The task is to find the share of Ga replaced by Al at which the longitudinal speed of sound of GaSb (zinc blende) reaches 4.437 km/s, within 0.040 km/s. We answer it with PET-OMAD-S calculations in UPET. Calculations are available only at 0, 25, 50, 75 and 100 %, so the answer has to be chosen from among these settings.

At 0 %, the first run gives a value of 3.851 km/s. We started at one end of the available settings, and the value there is too low. Only the settings on the opposite side can help, so the next run uses 50 % and yields 4.165 km/s.

Taking the last two runs as points on a straight line puts the target at roughly 93 %. Running at 100 %, as near to that as the settings allow, gives 4.521 km/s. The results at 50 % and 100 % lie on either side of the target. A run at 75 %, between these settings, gives 4.321 km/s. No available setting meets the tolerance. The settings 75 % and 100 % are neighbours and their results bracket 4.437 km/s, but both miss it by too much. The best we can offer is 100 %, which gives 4.521 km/s, while linear interpolation between the two places the target at roughly 90 %.